At which pressure does the minimum direct gap of LaYO3 (P3m1) reach 6.188 eV, within 0.005 eV? We answer this with HSE06@PBE calculations in GPAW. All structures had been relaxed with PBEsol before these calculations. Runs can be performed at 0, 5, 10 and 20 GPa, but not at any intermediate setting.

We start at 0 GPa, which gives 6.225 eV. A value that is too high at an end setting leaves only one direction open. Moving that way, we try 10 GPa next and find 6.176 eV.

We narrow the range between 0 GPa and 10 GPa with a run at 5 GPa, which gives 6.202 eV. No available setting meets the tolerance. The neighbours 5 GPa and 10 GPa bracket the target of 6.188 eV, and 10 GPa comes closest at 6.176 eV. Linear interpolation puts the target near 7.7 GPa.

All the runs described above appear in the following table, in the order in which they were made.

| pressure (GPa) | minimum direct gap (eV) |
|---|---|
| 0 | 6.225 |
| 10 | 6.176 |
| 5 | 6.202 |